Search among crystals that contain molybdenum for a crystal with a prescribed minimum direct gap

We sought which of 10 crystals that contain molybdenum has a minimum direct gap of 1.137 eV, within 0.030 eV, calculating the minimum direct gap one candidate at a time with LDA in GPAW. The geometries were taken from earlier relaxations performed with rVV10. The mean atomic mass of each candidate, which was already known, is listed in the following table.

```
candidate   structure  mean atomic mass (u)
Mo4Te3Se4S         Pm                 92.88
Mo2SeS3          P3m1                 61.18
WMoTe4             Cm                131.70
WMo3S8          P-6m2                 60.68
WMoTe4           C2/m                131.70
MoTeS              Cm                 85.20
WMoSeS3          P3m1                 75.82
Mo4Te7Se           Pm                113.00
WMoTe3S          P3m1                115.77
WMoO6              Pm                 46.97
```

For crystals that contain molybdenum, earlier results indicate that the minimum direct gap is mostly smaller where the mean atomic mass is higher. We use this to guide the choice.

For the first candidate, WMoO6, the calculation gives 2.297 eV. Being too high, this led us to a candidate with a higher mean atomic mass, namely WMoTe3S (115.77 u), for which the calculation gives 0.641 eV. On a linear estimate, the target should be met at a mean atomic mass near 95.16 u. Mo4Te3Se4S, with a mean atomic mass of 92.88 u, is the nearest of the remaining crystals and gives 0.758 eV. With the result below the target, we turned to Mo2SeS3, whose mean atomic mass of 61.18 u is lower, and found 1.136 eV. This matches the target of 1.137 eV within the tolerance, so this crystal is the one in question.